# Adjusting biaxial strain in the (001) plane to reach a chosen density in MgGa2O4 (spinel)

The task was to determine at which biaxial strain in the (001) plane MgGa2O4 (spinel) has a density of 5.029 g/cm³ to within 0.006 g/cm³. I answered it with SevenNet-0 runs in SevenNet. I can only run calculations at the following settings: -3, -2, -1 and 0 %.

At 0 %, the first result was 4.997 g/cm³.

So far the result is too low. It is known that stretching a crystal usually lowers its density. On that basis I continued with -2 %, which gave 5.072 g/cm³.

The linear estimate from the two latest runs is -0.9 %. Taking the nearest setting, -1 %, I obtained 5.033 g/cm³.

The result lies within the tolerance of the target, so no further runs are needed.